At what strain along [0001] under uniaxial stress does the maximum zone-centre phonon frequency without LO shift of SiGe (P3m1) equal 512 cm⁻¹ to within 1 cm⁻¹? This is determined by Tersoff calculations in LAMMPS 22 Jul 2025. The set of permitted settings is restricted to -2, -1, 0, +1 and +2 %.

Starting at 0 %, the result is 504 cm⁻¹. The value is below the target. To find which way the setting must move, a second run is made at +1 %, which gives 501 cm⁻¹.

A straight line through the last two runs reaches the target at about −2.7 %. The nearest available setting is −2 %, which gives 519 cm⁻¹. Assuming a straight line through the last two results, the target lies near −0.8 %. The run is made at the closest available setting, −1 %, and gives 512 cm⁻¹. The result lies within the tolerance, so the search ends here.